Search for the biaxial strain in the (001) plane that gives Na2LiS3 (Amm2) the wanted in-plane stress

Using SevenNet with SevenNet-l3i5, a series of runs for Na2LiS3 (Amm2) was made to locate the biaxial strain in the (001) plane that gives an in-plane stress of 0.9 GPa to within 0.1 GPa. Only the settings -2, -1, +1 and +2 % were accessible in the calculations.

The first run, at +1 %, gives 0.5 GPa.

Because more stretching needs more tensile stress, a result that is too low points to +2 % as the next setting. That run gives 0.9 GPa. The result meets the target of 0.9 GPa within the tolerance, which ends the search.